Target: a density of 15.08 g/cm³, within 0.20 g/cm³. The candidates are 10 crystals that contain nitrogen. Their density is calculated one by one with PET-MAD-S 1.6 in UPET. For all candidates, the mean atomic mass is known in advance. The values follow.

| candidate | structure | mean atomic mass (u) |
|---|---|---|
| Al3Ga3As2N4 | Pmm2 | 41 |
| TaWCN | Cm | 98 |
| Nb6C2N | P312 | 66 |
| YSc4AlN6 | P2/m | 32 |
| Sc2Al2InN5 | Immm | 33 |
| Zr3TiN2 | Pm | 58 |
| Ru2Mo2CN3 | P3m1 | 56 |
| Pd2NCl | P4_2 | 66 |
| Sc4InN5 | Immm | 36 |
| AlGaSbN | P3m1 | 58 |

The candidates are crystals that contain nitrogen. For such crystals that contain nitrogen, earlier results link a higher mean atomic mass with a higher density in most cases. The choice relies on this link.

1. A first calculation for Ru2Mo2CN3 gives 8.76 g/cm³.
2. The result is too low. Next comes TaWCN, with a higher mean atomic mass of 98 u. Its value is 15.15 g/cm³.

That is the crystal looked for. No further candidates are needed.